The question here is which of 12 crystals that contain arsenic has a minimum direct gap of 4.0 eV, within 0.2 eV, with the minimum direct gap calculated for one candidate at a time at the HSE06@PBE level in GPAW 26.7.0. Structural relaxation preceded the calculations and was performed with PBEsol.

The following table records the mean atomic mass, already known for every candidate.

```
candidate	structure	mean atomic mass (u)
As2O5	Fdd2	33
CaMgAsI	Pmm2	67
NbAsO5	P4/nmm	35
Al2GaBAs4	Cm	54
K4ZnAs2	R-3m	53
SrZn2As2	P-3m1	74
Ga6AsP5	C222	54
KAsF4	Pmn2_1	32
CaHgAsI	Pmm2	111
Ga3AsP2	P3m1	58
Al5GaAs6	P31m	55
In3AsP2	Cc	80
```

Since earlier results for crystals that contain arsenic show that those with a higher mean atomic mass mostly have a smaller minimum direct gap, the mean atomic mass of each candidate offered a guide to where its minimum direct gap would lie.

Beginning with K4ZnAs2, one obtains a minimum direct gap of 1.5 eV.

The value lies below the target, which points to a candidate whose mean atomic mass is lower. For As2O5, with 33 u, the result is 4.0 eV.

The crystal thus satisfies the requirement, and the search concluded after two runs.